Among 14 crystals that contain gallium, I searched for a minimum direct gap of 1.576 eV within 0.090 eV, running PBEsol in ABINIT 10.8.3 for one candidate at a time.

Mean atomic mass is available for all candidates beforehand:

| candidate | structure | mean atomic mass (u) |
|---|---|---|
| AlGa5As2P4 | P3m1 | 54.1 |
| Y2GaN3 | Cm | 48.3 |
| ScGaIn2O6 | R3 | 44.0 |
| YAl2GaN4 | P-42m | 33.6 |
| GaB4N5 | R3m | 18.3 |
| Ga4InAs5 | I-4 | 76.8 |
| Ga5As4P | R3m | 67.9 |
| Al2GaInP4 | Pmm2 | 45.3 |
| GaCuO2 | R-3m | 41.3 |
| Al2GaP3 | P3m1 | 36.1 |
| ScGa2InO6 | R3 | 39.5 |
| Al3Ga2N5 | R3m | 29.0 |
| GaInO3 | P6_3/mmc | 46.5 |
| AlGa2InP4 | Amm2 | 50.6 |

Among crystals that contain gallium, a higher mean atomic mass has mostly gone with a smaller minimum direct gap in earlier results, so the search uses that.

The calculated minimum direct gap of AlGa5As2P4, the first candidate, is 0.865 eV.

Too low, so next a crystal with a lower mean atomic mass: GaCuO2 (41.3 u), which gives 1.626 eV.

That is close enough to 1.576 eV to be within the tolerance, so this crystal is the one sought.